## Locating the strain along [0001] under uniaxial stress at which Be (hcp) reached the desired volume per atom

The search concerned Be (hcp): at which strain along [0001] under uniaxial stress would its volume per atom be 7.81 Å³, within 0.01 Å³? It was carried out with MACE-MPA-0 in MACE. Only the settings -2.4, -1.2, 0, +1.2 and +2.4 % were open to calculation.

A first run was made at 0 %. It gave 7.76 Å³. The current result was too low. As stretching a crystal usually gives it more volume, the setting was moved to +1.2 %, where the value came out at 7.81 Å³. Since the value was within the tolerance, the search concluded, having required two runs in all.